This search sought the biaxial strain in the (0001) plane giving TaZn2 (P6_3/mmc) a volume per atom of 14.52 Å³, within 0.03 Å³. All runs used PET-MAD-S 1.6 with UPET 0.3.1. Runs were possible only at -1, 0, +1 and +2 %.

Run 1 was made at -1 % and gave 14.37 Å³.

The last value came out too low. As stretching a crystal usually gives it more volume, the appropriate side was clear, and +1 % produced 14.72 Å³.

The last two results, joined by a straight line, pointed to about -0.1 %. The nearest setting was 0 %, which gave 14.54 Å³.

The tolerance was met at this point, and the search for 14.52 Å³ was complete.